The task is to find, among 8 crystals of space group I4/mmm, a crystal with an electron–phonon coupling constant of 0.17 within 0.01. We use r2SCAN in the unnamed plane-wave code and treat the candidates one by one.

The table below lists the Drude plasma energy for every candidate, taken from earlier calculations.

```
candidate  Drude plasma energy (eV)
NbNi2Si2                       3.64
Al4CuW                         4.52
In                            10.64
ZrNi2Si2                       5.36
HfNi2Si2                       5.50
Al4CuMo                        4.38
InAu2                          8.44
TaNi2Si2                       4.06
```

Earlier calculations on crystals of space group I4/mmm reveal a trend: the crystals with a higher Drude plasma energy mostly show a larger electron–phonon coupling constant as well. The search follows this trend. A first calculation, for HfNi2Si2, returns 0.30. The value lies above the target. We therefore choose Al4CuW, with a lower Drude plasma energy of 4.52 eV, and obtain 0.17. This is the crystal the search looks for, and the search ends after two runs.